## Screening sheets that contain hafnium for a target ionisation energy

Worked exercise: from a list of 14 sheets that contain hafnium, identify one with an ionisation energy of 5.99 eV, give or take 0.03 eV. The calculations use PBE+D3(BJ) in GPAW 26.7.0 and are done one by one.

We begin with the mean nearest-neighbour distance of each candidate, known from previous calculations and set out below.

```
candidate                           form  mean nearest-neighbour distance (Å)
HfSnS4                      single layer                                2.554
ZrHfSeS3                        2 layers                                2.564
Zr2HfSe6                        2 layers                                2.674
ZrHf2S6                         2 layers                                2.545
ZrHf2Se6                    single layer                                2.673
ZrHfSe3S                    single layer                                2.609
HfSn2SeS5                   single layer                                2.581
HfSeS                 parallel, S over S                                2.586
ZrHfSe2S2                   single layer                                2.589
HfSe2      turned 180°, Se over a hollow                                2.690
Hf2TiS6                     single layer                                2.480
HfPtS4                      single layer                                2.447
ZrHf4S10                        2 layers                                2.544
Hf3SeS5                     single layer                                2.555
```

We are guided by earlier results for sheets that contain hafnium: within this group, a larger mean nearest-neighbour distance mostly goes with a lower ionisation energy.

The first candidate is ZrHfSe2S2, whose ionisation energy comes out at 5.74 eV.

To bring the value up, we move to ZrHf4S10, whose mean nearest-neighbour distance of 2.544 Å is smaller. Its result is 6.33 eV.

Drawing a straight line through the two most recent results, we expect the target near a mean nearest-neighbour distance of 2.570 Å. The closest remaining candidate is ZrHfSeS3, at 2.564 Å, which yields 5.99 eV.

This crystal is therefore the one we wanted, found after three runs.